The volume per atom of Na2O (antifluorite) should come to 16.7 Å³, give or take 0.6 Å³. We vary the share of O replaced by Se and compute the volume per atom with PBEsol in VASP. We can only run the calculations at 0, 25, 75 and 100 %.

A first calculation at 75 % returns 22.8 Å³.

The value is too high, but the direction is not yet known. A second run at 25 % gives 16.9 Å³.

That is close enough to 16.7 Å³. The search stops after two runs.